# Crystals of space group I4/mmm: selection by Debye temperature

Target: Debye temperature of 162.62 K, tolerance 30.00 K, among 8 crystals of space group I4/mmm. Debye temperature is computed per candidate, using PET-MAD-S 1.6+D3(BJ) in UPET.

For each candidate, mean nearest-neighbour distance is already known from earlier calculations:

| candidate | mean nearest-neighbour distance (Å) |
|---|---|
| Ca4CBr4 | 2.7810 |
| Cs5Ca2As3 | 3.4541 |
| Cs4RbCa2As3 | 3.4404 |
| CsRb4Ca2As3 | 3.3681 |
| Ca4CI4 | 2.9252 |
| YSc4N5 | 2.2012 |
| Sc4AlN5 | 2.1217 |
| Sc4GaN5 | 2.1676 |

The choice follows a trend seen before in crystals of space group I4/mmm. A larger mean nearest-neighbour distance there mostly means a lower Debye temperature.

YSc4N5 is run first and gives 829.79 K.

Result too high. Next candidate CsRb4Ca2As3, mean nearest-neighbour distance 3.3681 Å, larger than before. Result 199.83 K.

The last two points, joined by a straight line, reach the target at mean nearest-neighbour distance ≈ 3.4370 Å. Next Cs4RbCa2As3 (3.4404 Å): 176.52 K.

This crystal meets the target within tolerance. The search stops here.